At which biaxial strain in the (001) plane does the strain normal to the plane of Ga2O3 (C2/m) reach −1.1 %, within 0.1 %? Calculations with SevenNet-l3i5 in SevenNet 0.13.0 answer this. The possible settings are -2, -1, +1 and +2 %, and no others.

At −1 %, the starting value is 0.6 %. The current value is too high. A crystal that is stretched in a plane usually gets thinner across it, so +1 % is the next choice, and it gives −0.6 %. A straight line through the last two runs reaches the target near +1.8 %. The nearest available setting, +2 %, gives −1.1 %. That matches −1.1 % within tolerance, so the search stops here, after three runs.